At what pressure does ZrTa2N3 (C2/m) reach a density of 12.75 g/cm³, to within 0.03 g/cm³? To find out, we run PET-MAD-S 1.6 calculations in UPET at several settings. Calculations are possible at 0, 2.5, 5 and 10 GPa, and at no other settings.

The first run, at 0 GPa, gives 12.25 g/cm³. So far the value is too low, and pressure raises the density. That points to 5 GPa as the next setting, and it gives 12.49 g/cm³.

Drawing a straight line through the last two points puts the target near 10.4 GPa. We run at 10 GPa, the closest setting we can use, and get 12.77 g/cm³. Since the value is within the tolerance, the workflow stops at this point.